With r2SCAN in VASP, 10 crystals that contain lithium are calculated one at a time until a band gap within 0.3 eV of 3.3 eV is found. For each candidate the mean atomic mass is known in advance. The table gives these values.

```
candidate   structure  mean atomic mass (u)
LiAlO2       I4_1/amd                    16
LiBiS2         P4/mmm                    70
Li3MgTl4        P-4m2                   108
LiScAg2Cl6      Fm-3m                    48
LiNi2Sn       Heusler                    61
LiMoSe2          R-3m                    65
LiAlO2           R-3m                    16
Li3BiO4         I-43m                    37
Li2AuSn         F-43m                    82
Li2ClF         P4/mmm                    17
```

Among crystals that contain lithium, earlier calculations indicate that a higher mean atomic mass usually goes with a smaller band gap, and the search is guided accordingly. Candidate 1: LiAlO2 (R-3m). Result: 7.5 eV. Since the value lies above the target, LiNi2Sn is chosen for its higher mean atomic mass of 61 u. Its result is 0.0 eV. On a linear estimate the target corresponds to a mean atomic mass of about 41 u. Among those left, Li3BiO4 lies closest with 37 u. Its result is 1.7 eV. Since the value lies below the target, Li2ClF is chosen for its lower mean atomic mass of 17 u. Its result is 7.3 eV. Search concluded without a match. On the results so far and the selection rule, the sought crystal should have a mean atomic mass between 17 u and 37 u, yet none of the remaining candidates falls within that interval. The closest value obtained was that of Li3BiO4, at 1.7 eV.